### Value of the biaxial strain in its plane for a chosen electron affinity in WMoSe4 (single layer)

Which biaxial strain in its plane gives WMoSe4 (single layer) an electron affinity of 4.13 eV, within 0.02 eV? Runs with WC in GPAW settle the question. Calculations are available only at the following settings: 0, +1, +2 and +3 %.

The search begins at 0 %, with a result of 3.72 eV. Because the first setting lay at the limit of the range and the value came out too low, only one side is left to search. The run at +1 % gives 3.84 eV. By a linear estimate, the target lies at about +3.4 %. The next run uses the nearest available setting, +3 %, and gives 4.12 eV. This is within the tolerance, which ends the search after three runs.